### Finding the biaxial strain in the (100) plane at which NiCu3 (Cmmm) reaches a target density

Here the task is to tune the biaxial strain in the (100) plane until the density of NiCu3 (Cmmm) is 9.361 g/cm³, within 0.020 g/cm³. The runs are done with PBEsol in VASP 6.6.1. You can only run the calculation at the following settings: -2.4, -1.2, 0, +1.2 and +2.4 %.

Our first run is at -2.4 %. The result is 9.601 g/cm³. At this point the result is too high, and stretching a crystal usually lowers its density. The search therefore continues with -1.2 %, which yields 9.489 g/cm³.

Drawing a straight line through the last two results, we expect the target at about +0.2 %. We run at the closest available setting, 0 %, and get 9.372 g/cm³. The result is within the tolerance, and the search is finished after three runs.